## Selecting from films that contain aluminium by band gap

Which of 14 films that contain aluminium has a band gap of 1.51 eV, within 0.10 eV? We calculate the band gap one candidate at a time with LDA in CP2K.

From earlier calculations, the candidates have the following mean nearest-neighbour distances:

| candidate | crystal structure | film | mean nearest-neighbour distance (Å) |
|---|---|---|---|
| Sc2Al3N5(001) | – | 10 Å, Sc at the surface | 2.004 |
| AlN(001) | rock salt | 10.1 Å | 1.993 |
| TiAl4(001) | C2/m | 10.2 Å | 2.666 |
| Zn7Al7Sb2P5S7(11-20) | – | 13 Å, Sb at the surface | 2.305 |
| AlGaO3(100) | C2/m | 11.8 Å | 1.793 |
| Al2S3(0001) | R-3c | 8.2 Å | 2.343 |
| Al2In(11-20) | CdI2 type | 4.5 Å | 2.886 |
| AlGaSbP(11-20) | R3m | 8.2 Å | 2.406 |
| Al2CS(11-20) | R3m | 8.5 Å | 1.941 |
| Ti5Al2Si3(010) | – | 9 Å, Al at the surface | 2.464 |
| Al2PN(11-20) | P3m1 | 3.5 Å | 1.891 |
| Al3Ni(010) | C2/m | 4.2 Å | 2.549 |
| AlGaSbAs(11-20) | P3m1 | 8.3 Å | 2.460 |
| Sc2Al4Ga3N9(010) | – | 14 Å, Sc at the surface | 1.903 |

Earlier results show that films that contain aluminium with a larger mean nearest-neighbour distance mostly have a smaller band gap. The selection follows this trend.

The calculation begins with Al2PN(11-20) and yields 2.64 eV. The result exceeds the target. Next is Zn7Al7Sb2P5S7(11-20), with a larger mean nearest-neighbour distance of 2.305 Å, which yields 1.53 eV. This crystal meets the target of 1.51 eV, ending the search after two runs.